Runs with r2SCAN+D3(BJ) in VASP were carried out on Sn4TeSe4S3 (P3m1) to find the strain along [0001] under uniaxial stress that gives a volume per atom of 25.422 Å³, within 0.060 Å³. Calculations can be carried out only at the following settings: -3, -1.5, 0, +1.5 and +3 %.

A first run was made at 0 %, giving 25.721 Å³. It is known that stretching a crystal usually gives it more volume. As the current value is too high, −1.5 % is chosen for the next run, and a value of 25.418 Å³ is obtained.

As the target is reached within the tolerance, the search is stopped. Two runs were made in all. From interpolation between the runs, exactly 25.422 Å³ is estimated to occur at about −1.48 %.